### Screening crystals that contain hafnium for a target formation energy

The aim here is to find which of 8 crystals that contain hafnium has a formation energy of −3.362 eV/atom within 0.090 eV/atom, calculating the formation energy with r2SCAN in the unnamed plane-wave code for one candidate at a time. Known from earlier work, the mean nearest-neighbour distance of each candidate appears in the table below.

| candidate | mean nearest-neighbour distance (Å) |
|---|---|
| HfTi3O8 (Pm) | 1.8557 |
| HfTi3N4 (Cmmm) | 2.1438 |
| HfNbO4 (Pmmn) | 2.0419 |
| Sr2ZrHfO6 (P4/mcc) | 2.1858 |
| Zr3Hf2N5 (R-3m) | 2.2656 |
| HfWSi (Ima2) | 2.6001 |
| HfRuSi (P-62m) | 2.5595 |
| Zr2HfN3 (P2_1/m) | 2.2538 |

Among crystals that contain hafnium, a larger mean nearest-neighbour distance has mostly gone along with a higher formation energy in earlier results, which served as a guide in this search. The first calculation, for HfWSi, gives a formation energy of −0.442 eV/atom. The value is too high, which points to a crystal with a smaller mean nearest-neighbour distance, and HfNbO4, whose mean nearest-neighbour distance is 2.0419 Å, yields −3.142 eV/atom. Since the result lies above the target, the next candidate has a smaller mean nearest-neighbour distance. It is HfTi3O8, at 1.8557 Å, and it gives −3.336 eV/atom. This crystal meets the target within the tolerance and ends the search.